Selection of films that contain antimony by minimum direct gap

Among 10 films that contain antimony, one is sought whose minimum direct gap equals 1.076 eV, to within 0.040 eV. Candidates are calculated one after another with PBEsol, using VASP. Earlier calculations provide the mean nearest-neighbour distance of each candidate, as listed in the following table.

<table>
<tr><th>candidate</th><th>crystal structure</th><th>film</th><th>mean nearest-neighbour distance (Å)</th></tr>
<tr><td>Ga3SbAs2(10-10)</td><td>–</td><td>10 Å, Sb at the surface</td><td>2.47</td></tr>
<tr><td>Ga4Sb2AsP(010)</td><td>Cm</td><td>4.1 Å</td><td>2.41</td></tr>
<tr><td>Al4GaSb5(010)</td><td>Imm2</td><td>10.9 Å</td><td>2.65</td></tr>
<tr><td>Al2Ga3Sb5(100)</td><td>Imm2</td><td>4.3 Å</td><td>2.61</td></tr>
<tr><td>VSbO4(100)</td><td>I-4m2</td><td>3.9 Å</td><td>1.80</td></tr>
<tr><td>GaIn4Sb3As2(11-20)</td><td>R3m</td><td>8.9 Å</td><td>2.67</td></tr>
<tr><td>Al6SbAsP4(010)</td><td>Cm</td><td>11.9 Å</td><td>2.38</td></tr>
<tr><td>Al3Sb2P(100)</td><td>Imm2</td><td>4.2 Å</td><td>2.42</td></tr>
<tr><td>InAlSb2(11-20)</td><td>P3m1</td><td>6.7 Å</td><td>2.70</td></tr>
<tr><td>Al3Ga2Sb5(11-20)</td><td>R3m</td><td>4.3 Å</td><td>2.62</td></tr>
</table>

For films that contain antimony, the minimum direct gap has been found in most cases to decrease as the mean nearest-neighbour distance increases, which informs the selection of the next candidate.

The search begins with VSbO4(100), for which the calculation gives 2.454 eV. Because this value is above the target, the next calculation concerns Ga3SbAs2(10-10), whose mean nearest-neighbour distance is larger, at 2.47 Å. It returns 0.348 eV. Since the value falls short of the target, the search turns to a crystal with a smaller mean nearest-neighbour distance, namely Al6SbAsP4(010) (2.38 Å). The result is 1.052 eV. With this value the search is complete, as this crystal meets the requirement.